Identification among point defects in crystals that contain titanium of a crystal with a given defect formation energy

The aim is to identify, among 13 point defects in crystals that contain titanium, one whose defect formation energy equals 12.21 eV within 0.30 eV. Each candidate is calculated separately in MACE using MACE-MPA-0. The table below shows the outward shift of the neighbours of each candidate, as obtained in earlier calculations.

```json
[
  {"candidate": "BaTiO3", "crystal structure": "P4mm", "defect": "Ba vacancy, cell of 29 atoms", "mean outward shift of neighbours (Å)": 0.06},
  {"candidate": "BaSrTiO4", "crystal structure": "I4mm", "defect": "O vacancy (site 1 of 3), cell of 34 atoms", "mean outward shift of neighbours (Å)": 0.22},
  {"candidate": "BaTi2PbO6", "crystal structure": "Imm2", "defect": "Ti vacancy, cell of 29 atoms", "mean outward shift of neighbours (Å)": 0.28},
  {"candidate": "TiSiN2O", "crystal structure": "P2_1", "defect": "Si-on-Ti antisite, cell of 30 atoms", "mean outward shift of neighbours (Å)": -0.16},
  {"candidate": "Zr3TiO8", "crystal structure": "I-42m", "defect": "O vacancy (4-fold site), cell of 23 atoms", "mean outward shift of neighbours (Å)": -0.06},
  {"candidate": "HfTiSi2", "crystal structure": "P2_1/m", "defect": "Ti vacancy, cell of 31 atoms", "mean outward shift of neighbours (Å)": -0.05},
  {"candidate": "TiVC2", "crystal structure": "P4/mmm", "defect": "C vacancy (next to 4 Ti and 2 V), cell of 31 atoms", "mean outward shift of neighbours (Å)": 0.10},
  {"candidate": "TiVIn3Cu3", "crystal structure": "P4mm", "defect": "V vacancy, cell of 31 atoms", "mean outward shift of neighbours (Å)": -0.12},
  {"candidate": "HfTiCrN3", "crystal structure": "Imm2", "defect": "Hf vacancy, cell of 29 atoms", "mean outward shift of neighbours (Å)": 0.05},
  {"candidate": "Ti2NiPtSi2", "crystal structure": "Pmn2_1", "defect": "Ni-on-Si antisite (next to 1 Ni, 3 Pt and 5 Ti), cell of 24 atoms", "mean outward shift of neighbours (Å)": -0.03},
  {"candidate": "TiNbRu2O8", "crystal structure": "Cmmm", "defect": "O vacancy (next to 1 Nb, 1 Ru and 1 Ti), cell of 23 atoms", "mean outward shift of neighbours (Å)": 0.28},
  {"candidate": "HfTiSi4", "crystal structure": "Amm2", "defect": "Ti vacancy, cell of 29 atoms", "mean outward shift of neighbours (Å)": -0.09},
  {"candidate": "Ti5Ge3", "crystal structure": "P6_3/mcm", "defect": "Ge vacancy, cell of 31 atoms", "mean outward shift of neighbours (Å)": -0.03}
]
```

The search is guided by earlier results for point defects in crystals that contain titanium: in these, a larger outward shift of the neighbours is mostly accompanied by a higher defect formation energy.

The search begins with the C vacancy in TiVC2, for which the calculated defect formation energy is 0.26 eV.

Too low. The search turns to the Ti vacancy in BaTi2PbO6, whose outward shift of the neighbours of 0.28 Å is larger, and finds 12.24 eV.

This crystal therefore meets the target of 12.21 eV within the tolerance and is the one sought.